This search looks for the pressure that gives LiCoSeO (R3m) a minimum direct gap of 0.623 eV, within 0.005 eV. All runs use PBEsol in Quantum ESPRESSO 7.5. The choice is limited to 0, 1.5, 3, 4.5 and 6 GPa. Runs at other settings are not possible.

Starting point: 0 GPa. Result: 0.722 eV. Run one was at an extreme setting. The value was above the target. Only one direction is left to search. 1.5 GPa was tried next. Result: 0.684 eV. By a straight line through the last two results, the target lies near 3.9 GPa. 4.5 GPa is the closest setting available. It yields 0.636 eV. The last two points on a straight line give about 5.3 GPa for the target. The run goes to 6 GPa, the nearest option, and gives 0.620 eV. This lies within the tolerance. The search ends.

The runs described so far are collected in the table below, first to last.

```
pressure (GPa)  minimum direct gap (eV)
0                                 0.722
1.5                               0.684
4.5                               0.636
6                                 0.620
```